At what biaxial strain in the (001) plane does the volume per atom of YSc2InN4 (P4mm) reach 12.36 Å³, within 0.02 Å³? We answer this with PET-MAD-S 1.6 calculations in UPET. The calculations can be done at -2.25, -1.5, -0.75 and 0 %. No other settings are available.

The first try is at -2.25 %, and it gives 12.27 Å³. With the value too low, we look to what we know: stretching a crystal usually gives it more volume. This points to -1.5 %, which gives 12.36 Å³. The run at -1.5 % gives 12.36 Å³, which meets the target. The search took two runs.